Zn3CdTe3S (Pm): biaxial strain in the (001) plane required for a given density

We look for the biaxial strain in the (001) plane at which Zn3CdTe3S (Pm) has a density of 5.551 g/cm³, within 0.008 g/cm³. The runs use Stillinger-Weber in LAMMPS. The calculations are restricted to the settings -1, 0, +1 and +2 %.

First run: 0 %, result 5.489 g/cm³.

The current result is too low. It is known that stretching a crystal usually lowers its density. The search therefore moves to −1 %, which yields 5.546 g/cm³. The deviation from the target 5.551 g/cm³ is within the tolerance. The search ends here.